### Finding a target minimum optical phonon frequency among crystals that contain silicon

This search goes through 10 crystals that contain silicon to find one with a minimum optical phonon frequency of 61.05 cm⁻¹ within 10.00 cm⁻¹. Candidates are calculated one by one using rSCAN in VASP. We start from the volume per atom of each candidate, which earlier calculations provide. The table shows the values.

```json
[
  {"candidate": "Si3Ge (P3m1)", "volume per atom (Å³)": 20.72},
  {"candidate": "SiGe3 (P3m1)", "volume per atom (Å³)": 22.16},
  {"candidate": "HfNiSi (half-Heusler)", "volume per atom (Å³)": 15.75},
  {"candidate": "SiSnC2 (P-4m2)", "volume per atom (Å³)": 12.90},
  {"candidate": "HfSiC2 (P3m1)", "volume per atom (Å³)": 13.04},
  {"candidate": "SiGe (Pmma)", "volume per atom (Å³)": 21.41},
  {"candidate": "CoSi2 (fluorite)", "volume per atom (Å³)": 12.49},
  {"candidate": "Si3Sn (P3m1)", "volume per atom (Å³)": 23.52},
  {"candidate": "HfPtSi (half-Heusler)", "volume per atom (Å³)": 18.57},
  {"candidate": "NiSi2 (fluorite)", "volume per atom (Å³)": 12.99}
]
```

The choice is guided by what earlier results show for crystals that contain silicon: where the volume per atom is larger, the minimum optical phonon frequency is mostly lower.

Our first candidate, HfNiSi, gives a minimum optical phonon frequency of 247.09 cm⁻¹.

We are above the target. The next crystal, SiGe3, has a larger volume per atom (22.16 Å³) and gives 67.28 cm⁻¹.

With this result, the crystal we were after has been found.